Which of 15 crystals of two elements has a Young's modulus of 87.17 GPa within 8.00 GPa? The Young's modulus is calculated with MACE-MPA-0 in MACE, one candidate at a time.

Values of volume per atom for all candidates, taken from earlier calculations, are as follows.

```
candidate    structure  volume per atom (Å³)
ScCu         CsCl type                17.342
Si3Ge5           P-43m                22.050
Fe3Au       Cu3Au type                13.521
Al3Co             R-3m                14.166
GaAs         NiAs type                19.503
Ge3As4            P31c                25.314
Ge7C             P-43m                19.915
Ni2As            P-62m                12.634
WN            wurtzite                12.026
Al3Fe       Cu3Au type                13.975
PtSi              Pnma                15.178
GaN           wurtzite                11.675
KBi2       cubic Laves                36.828
CoRu7           P4/mmm                13.640
Ag5Sn              R32                18.959
```

Among crystals of two elements, a larger volume per atom has mostly gone with a lower Young's modulus in earlier results. The choice is guided by this.

1. Ni2As comes first and gives 51.36 GPa.
2. The value falls short of the target, so GaN, with a smaller volume per atom of 11.675 Å³, comes next and gives 251.07 GPa.
3. Too high. The next candidate has a larger volume per atom: WN, at 12.026 Å³, gives 219.09 GPa.

The search ended with no match. The guiding rule and the results so far place the volume per atom of the wanted crystal between 12.026 Å³ and 12.634 Å³. No untried candidate lies in this interval. Closest result: Ni2As, with 51.36 GPa.